**Finding the share of Hf replaced by Zr at which HfB2 (P6/mmm) reaches a target linear thermal expansion coefficient at 300 K**

To find the share of Hf replaced by Zr that brings the linear thermal expansion coefficient at 300 K of HfB2 (P6/mmm) to 4.87 ×10⁻⁶/K (tolerance 0.02 ×10⁻⁶/K), we ran a series of PET-OMAD-S calculations in UPET. Only the settings 0, 33.3, 66.7 and 100 % are accessible in the present set of runs.

We started at 33.3 %, which gives 4.92 ×10⁻⁶/K. The value exceeds the target, and with a single run the direction is unknown. At 100 %, a second calculation gives 6.02 ×10⁻⁶/K. The last step went the wrong way, so the next run was made on the other side, at 0 %. It gives 4.86 ×10⁻⁶/K. Since this result is within the tolerance, no further runs were needed. In total, the search took three runs. Exactly 4.87 ×10⁻⁶/K would follow at approximately 5.5 %, as interpolated between the runs.

Below, each run discussed in this section is listed in the sequence in which it was made.

| share replaced (%) | linear thermal expansion at 300 K (×10⁻⁶/K) |
|---|---|
| 33.3 | 4.92 |
| 100 | 6.02 |
| 0 | 4.86 |